# Locating a crystal with a set effective hole mass among crystals that contain scandium

Task: find which of 14 crystals that contain scandium has an effective hole mass of 0.32 mₑ, within 0.05 mₑ. The effective hole mass is calculated for one candidate at a time with LDA in CP2K 2026.2. The geometries were taken from a previous relaxation with r2SCAN. For each candidate, the band gap from earlier calculations is as follows.

```
candidate         band gap (eV)
ScZn3InO6 (R3m)             1.0
YScInN3 (Cm)                0.9
Sc3Al3GaBN8 (Pm)            2.4
Sc5B2N7 (R3m)               1.7
ScIn3N4 (Pm)                0.7
YSc4InN6 (Cm)               0.5
Sc5AlN6 (R32)               0.5
Sc4AlIn3N8 (Pm)             1.0
Sc3Al2N5 (C2/m)             0.4
ScGa5N6 (P3m1)              2.0
Sc7AlN8 (Fmm2)              0.5
Sc3Ga3In2N8 (Pm)            1.3
ScAl4Ga3N8 (Cm)             3.1
ScAlO3 (R3c)                4.6
```

Guiding rule, from earlier results for crystals that contain scandium: the band gap and the effective hole mass mostly rise together, so a larger band gap points to a larger effective hole mass.

Run 1: Sc3Ga3In2N8, 0.80 mₑ. Since the result is above target, ScIn3N4 is chosen for its smaller band gap of 0.7 eV. It gives 0.31 mₑ. The search ends here with this crystal. Total: two runs.